Calculations with PET-OMAD-S in UPET were used to find at which pressure the mean nearest-neighbour distance of InI (Cmcm) came to 3.169 Å, within 0.005 Å. Only 0, 1, 2, 3 and 4 GPa were available as settings for the runs.

A first run was made at 0 GPa, giving 3.202 Å. At this point the result was too high. It is known that pressure usually brings the atoms closer together, so the search moved to 1 GPa. This gave 3.171 Å. This met the target within the tolerance. In all, two runs were made.